## Tuning the strain normal to the plane of AlInO3 (Imma) by biaxial strain in the (010) plane

For AlInO3 (Imma), we look for the biaxial strain in the (010) plane that gives a strain normal to the plane of 1.8 % within 0.2 %, using CHGNet 0.3.0+D3(BJ) calculations in the chgnet package. We restrict the calculations to the settings -2, -1, +1 and +2 %, since the setup admits no others.

We start at +1 % and obtain -0.9 %.

The current value is too low. Since a crystal that is stretched in a plane usually gets thinner across it, the search moves to -2 %, which gives 1.9 %.

This lies within the tolerance, and the search ends after two runs.

An interpolation between the runs gives 1.8 % at roughly -1.89 %.